**The net spin moment per atom of crystals that contain erbium and how to select by it**

Consider 9 crystals that contain erbium. Using PBE in the unnamed code, we calculate the net spin moment per atom candidate by candidate until one reaches 0.730 μB within 0.010 μB.

From earlier calculations we have the volume per atom for each candidate. These values are shown below.

```
candidate    structure  volume per atom (Å³)
ErGa5Co         P4/mmm                 17.29
ErCuAs2         P4/nmm                 18.88
LiErSe2           R-3m                 23.05
RbErO2            R-3m                 17.27
ErY            WC type                 33.30
LaErO3            P3m1                 15.13
ErAl2      cubic Laves                 20.37
GdErV2O8         I-4m2                 13.78
ErVO4         I4_1/amd                 13.48
```

Among crystals that contain erbium, earlier results show that a larger volume per atom mostly goes with a larger net spin moment per atom. This trend helps us decide which candidate to try next.

The first candidate is ErY, and its net spin moment per atom comes out as 0.983 μB. The value lies above the target, so the next candidate should have a smaller volume per atom. We take LiErSe2, with 23.05 Å³, and obtain 0.726 μB. The result meets the condition, so this is the crystal sought, found after two runs.